Problem: find the biaxial strain in the (110) plane at which the volume per atom of ZnTe (zinc blende) reaches 29.215 Å³ within 0.050 Å³. The volume per atom is calculated with SevenNet-l3i5 in SevenNet. The set of permitted settings is restricted to -3, -2, -1 and 0 %.

Run 1: at 0 %, result 29.586 Å³.

It is known that stretching a crystal usually gives it more volume. With the present value too high, the next run uses -1 % and gives 29.223 Å³.

The result lies within the tolerance, so the search ends here.